We require the biaxial strain in the (0001) plane that brings the minimum direct gap of Se (P3_221) to 0.415 eV (tolerance 0.020 eV). Runs were made with FLEUR at the LDA (VWN) level. The crystal structures were relaxed beforehand with PBE+D3(BJ). Runs are limited to -1.6, -0.8, 0, +0.8 and +1.6 %, and no intermediate settings are available.

The initial run was made at +0.8 % and gave 0.504 eV. Too high, and the direction is not yet known, so a second point was taken at -0.8 %, giving 0.329 eV. Drawing a straight line through the two most recent results puts the target near -0.01 %. At 0 %, the closest available setting, the result is 0.424 eV. That is close enough to the target, and the search stops at this point.